### The Young's modulus of crystals that contain carbon and the search for a target value

The task is to find, among 10 crystals that contain carbon, a crystal with a Young's modulus of 459 GPa within 10 GPa. We calculate one candidate after another with r2SCAN, using the unnamed code. Each candidate's formation energy is known from earlier calculations. The values are as follows.

| candidate | structure | formation energy (eV/atom) |
|---|---|---|
| Zr2HfCN2 | P-3m1 | -1.68 |
| TiSi2C3 | I-4m2 | -0.23 |
| ZrHfCN | P4/mmm | -1.56 |
| TaSiC2 | R3m | -0.02 |
| Hf2TiC2N | P-3m1 | -1.41 |
| Mn2FeP6C6 | P-31m | 0.61 |
| TiSiC2 | P3m1 | -0.29 |
| TiTaNb2C4 | I-4m2 | -0.83 |
| TaSiC2 | P6_3mc | -0.01 |
| Hf2TaC2N | P3m1 | -1.23 |

To choose the next candidate, I rely on earlier results for crystals that contain carbon: those with a higher formation energy mostly have a lower Young's modulus.

Our first calculation treats Mn2FeP6C6 and gives a Young's modulus of 82 GPa. The value falls short of the target. We therefore try Hf2TiC2N, which has a lower formation energy of -1.41 eV/atom, and obtain 477 GPa. We fit a straight line to the last two results and obtain a formation energy of about -1.32 eV/atom for the target. The closest remaining candidate, Hf2TaC2N with -1.23 eV/atom, gives 462 GPa. The result falls within the tolerance, so this is the crystal the search is after.